Adjusting biaxial strain in the (110) plane to reach a target density for KI (CsCl type)

I want the biaxial strain in the (110) plane that brings the density of KI (CsCl type) to 3.57 g/cm³, within 0.01 g/cm³, and I find it through PBEsol calculations in VASP. Runs are possible at 0, +0.8, +1.6 and +2.4 %, and at no settings outside this list.

The run at +2.4 % comes first and gives 3.54 g/cm³. So far the result has been too low. Stretching a crystal usually lowers its density, which is why I chose +1.6 % for the next run. The result was 3.57 g/cm³. The search is complete after two runs, as the result falls within the tolerance.